I tried to identify which of 9 crystals of space group C2/m has a minimum direct gap matching 2.4 eV within 0.1 eV. For this I ran optB88-vdW calculations in SIESTA, one candidate at a time. Before these calculations, I had relaxed the crystal structures with PBE. For every candidate the mean atomic mass was known beforehand, as shown in the table.

| candidate | mean atomic mass (u) |
|---|---|
| Sc4AlN5 | 28 |
| Sc3InN4 | 38 |
| Sc4In3N7 | 44 |
| Ti3Bi4O12 | 62 |
| ZnSnO3 | 46 |
| HfTiO4 | 48 |
| Sc4InN5 | 36 |
| Ba2LaTaO6 | 69 |
| Sc2CoIrO6 | 44 |

Among crystals of space group C2/m, a higher mean atomic mass mostly goes with a larger minimum direct gap, according to earlier results. This helped me decide which candidate to try.

The first candidate I calculated was ZnSnO3, and its minimum direct gap came out as 0.7 eV. Since the result was below the target, I moved to a higher mean atomic mass and tried Ti3Bi4O12 (62 u), which gave 2.4 eV. So the answer is Ti3Bi4O12, with 2.4 eV. This took two runs.